The share of Cl replaced by I is sought at which the density of CsCl (CsCl type) reaches 4.529 g/cm³, within 0.030 g/cm³. This is answered by calculations with PBEsol in VASP 6.6.1. Available settings: 0, 25, 50, 75 and 100 %. No other settings can be run.

First, 100 % is tried. It gives 4.694 g/cm³.

Too high a value was returned by the first run. That run had been made at an extreme setting. For this reason the remaining candidates all lie on one side, and 75 % is taken next. The result is 4.521 g/cm³. This is within the tolerance, and the search ends.